### Tuning the density of GaAlAs2 (P-4m2) by share of As replaced by Sb

At which share of As replaced by Sb does the density of GaAlAs2 (P-4m2) reach 4.77 g/cm³, within 0.02 g/cm³? I answer this question with calculations using PET-MAD-S 1.6 in UPET 0.3.1. The available data are limited to the settings 0, 25, 50, 75 and 100 %.

I started the search at 0 %, where the value comes out as 4.47 g/cm³.
I began at one end of the range of settings, and the result there was too low. All remaining candidates lie on the opposite side, so the second run uses 50 %. It gives 4.71 g/cm³.
I continued in the same direction, to 75 %, since the previous step had not gone far enough. The result there is 4.78 g/cm³.
The result falls within the tolerance, and three runs were enough to reach it.
If I interpolate between the runs, the value 4.77 g/cm³ itself corresponds to about 71.4 %.